**A crystal with a chosen effective electron mass from among crystals that contain titanium**

The task is to find one of 9 crystals that contain titanium whose effective electron mass is 4.62 mₑ, within 0.02 mₑ. The effective electron mass is obtained from calculations with vdW-DF in SIESTA, made for a single candidate at a time. The table below gives the minimum direct gap of every candidate, taken from earlier calculations.

| candidate | structure | minimum direct gap (eV) |
|---|---|---|
| TiSiO4 | Cmmm | 1.1 |
| Ba2SrZrTi2O9 | Cmmm | 2.1 |
| CaTiO3 | cubic perovskite | 2.3 |
| Zr2HfTiSe8 | Amm2 | 0.7 |
| TiO2 | I4_1/amd | 2.4 |
| Mg2ZrTiO6 | Fm-3m | 1.2 |
| SrTiO3 | cubic perovskite | 2.2 |
| Ba2SrHfTi2O9 | Cmmm | 2.2 |
| Ti2CN4 | P-3m1 | 1.4 |

Earlier results for crystals that contain titanium show that those with a larger minimum direct gap mostly have a smaller effective electron mass. This guides the choice among the candidates. We begin with Ti2CN4, for which the calculation gives 1.20 mₑ. Being too low, this points towards a smaller minimum direct gap. The candidate Zr2HfTiSe8, with a minimum direct gap of 0.7 eV, gives 4.63 mₑ. The value lies within the tolerance, so this is the crystal the search was meant to find.